The question here is which of 12 crystals that contain gallium has a formation energy of −0.2683 eV/atom, within 0.0500 eV/atom, where the formation energy is calculated with PBE in VASP one candidate at a time. For each candidate, the mean nearest-neighbour distance is known from earlier work, and the table below summarises it.

```
candidate	structure	mean nearest-neighbour distance (Å)
GaFeBi2O6	R3	2.03
CeGa2PbO6	R32	2.07
Ti2AlGa	Cmmm	2.81
Sc8AlGaN10	R-3m	2.22
Rb8NbGaO8	C2/m	2.30
Li2GaPb	P4/mmm	2.93
AlGa2N3	Imm2	1.92
ScAl4GaN6	Cm	1.92
AlGaIn2As2P2	P1	2.47
YGa3N4	Cmmm	2.15
Ga3InSbAs3	Pmm2	2.55
AlGaIn2S6	R3	2.44
```

For crystals that contain gallium, earlier results suggest that the mean nearest-neighbour distance and the formation energy mostly rise together, so those with a larger mean nearest-neighbour distance tend to have a higher formation energy. This guides the choice.

The first candidate is CeGa2PbO6, and its formation energy comes out as −2.0194 eV/atom. Below target. The next choice is Li2GaPb, with a larger mean nearest-neighbour distance of 2.93 Å. Its result is −0.2377 eV/atom. That matches the target of −0.2683 eV/atom closely enough, and this crystal is the one the search was after.